Screening crystals of space group P3m1 that contain selenium by band gap

I am looking for a crystal among 8 crystals of space group P3m1 that contain selenium whose band gap is 1.235 eV, within 0.050 eV. Each candidate is calculated in turn with rSCAN in VASP 6.6.1. All structures had first been relaxed using PBE.

Each candidate's mean atomic mass is already available and appears in the table below.

```
candidate	mean atomic mass (u)
HgSn2Te2Se	128.7
MgCdSeS	61.9
ZnSn2Te2Se	106.2
CdPbSe2	119.4
MgPbSe2	97.4
GeSn2Te2Se	107.4
CdSn2Te2Se	114.0
K2NaNb3Se9	72.7
```

For crystals of space group P3m1 that contain selenium, earlier results suggest that a higher mean atomic mass mostly goes with a smaller band gap, and the choice of candidates follows this. I start with HgSn2Te2Se, which gives 0.000 eV. Below target. The next choice is MgPbSe2, with a lower mean atomic mass of 97.4 u, giving 1.280 eV. That matches the target of 1.235 eV, and the search stops after two runs.